The question is which of 15 crystals of space group P1 has a bulk modulus of 285.07 GPa, within 10.00 GPa. The bulk modulus is calculated for one candidate at a time with PET-OMAD-S in UPET 0.3.1.

From earlier calculations, the mean nearest-neighbour distance of each candidate is already known:

```
candidate       mean nearest-neighbour distance (Å)
Zn4PC4N7                                      1.442
B3P2C6N                                       1.636
Si4SnC                                        2.030
Al3GaIn8P12                                   2.439
InAgTeSe                                      2.780
AlIn5AsP5                                     2.477
AlIn4SbAs3P                                   2.530
Ta2NbW3C5                                     2.160
Zn2Cd3Hg5Te10                                 2.742
Al5GaIn6As2P10                                2.419
Pd4Te3Se4S                                    2.528
Cd4Si2GeSnN8                                  1.911
YSc2Al2InN6                                   1.977
AlGa3InN5                                     1.942
AlGa2In3Sb6                                   2.688
```

In crystals of space group P1, the mean nearest-neighbour distance and bulk modulus have tended to move in opposite directions in earlier results: a larger mean nearest-neighbour distance mostly means a lower bulk modulus. That guides the search.

I started with InAgTeSe, whose bulk modulus comes out as 60.42 GPa. This is too low. Going to a smaller mean nearest-neighbour distance leads to B3P2C6N, at 1.636 Å, which gives 283.49 GPa. With this result the crystal counts as a match for 285.07 GPa, and no further candidates need to be checked.